Searching crystals of space group I4mm for a target degree of spin polarisation near the Fermi level

Among 11 crystals of space group I4mm, we looked for a degree of spin polarisation near the Fermi level of 41.43 %, within 2.00 %. The degree of spin polarisation near the Fermi level was computed with revTPSS in VASP for one candidate at a time. The structures used here had been relaxed with PBEsol. The table gives the mean atomic mass, known beforehand for all candidates.

| candidate | mean atomic mass (u) |
|---|---|
| Fe2NiPt2 | 112.11 |
| SrCaVO4 | 34.66 |
| LaScNiO4 | 43.79 |
| Fe2Co2Ni | 57.65 |
| Fe2NiRu2 | 74.50 |
| FeCoNi | 57.82 |
| Fe2CoNi2 | 57.60 |
| Fe2CoPt2 | 112.16 |
| BaCaVO4 | 41.76 |
| CaVPbO4 | 51.75 |
| CoNiPd | 74.68 |

Earlier results for crystals of space group I4mm show that those with a higher mean atomic mass mostly have a lower degree of spin polarisation near the Fermi level. We used this to guide the choice.

The first calculation, for FeCoNi, gives 72.29 %. To lower the result, we chose Fe2NiPt2, whose mean atomic mass is higher (112.11 u). This gives 40.30 %. The result lies within the tolerance. This crystal is the one sought for a target of 41.43 %, found after two runs.